Candidates from a set of 10 crystals that contain tin are calculated in turn, with SCAN in GPAW 26.7.0, until one has a band gap within 0.1 eV of 1.0 eV. Prior to the calculations, each structure was relaxed using r2SCAN.

Known values of mean atomic mass for the candidates are listed below.

| candidate | structure | mean atomic mass (u) |
|---|---|---|
| WSnO5 | Pmc2_1 | 55 |
| Ge2SnO6 | C222 | 40 |
| Ag3SnP7 | P2_1/m | 60 |
| Ag2HgSnTe2S2 | Fmm2 | 107 |
| Ge3Sn | P-4m2 | 84 |
| Si3SnO8 | Fmm2 | 28 |
| NaSnN | P6_3mc | 52 |
| Ge3SnO8 | P2/m | 39 |
| GeSn | zinc blende | 96 |
| Si5Sn3 | R3 | 62 |

Previous results for crystals that contain tin relate the two properties. Those with a higher mean atomic mass mostly have a smaller band gap, and this directs the choice.

Starting with Ge3Sn, the result is 0.0 eV. To raise the value, a candidate with a lower mean atomic mass is taken: Si5Sn3, at 62 u. The result is 0.0 eV. Since the value is too low, the search moves to a lower mean atomic mass. Ge2SnO6, with 40 u, gives 3.2 eV. A straight line through the last two results puts the target at a mean atomic mass of about 55 u. Of the remaining candidates, WSnO5 is nearest, with 55 u. It gives 1.0 eV. This is the crystal sought. The search ends after four runs.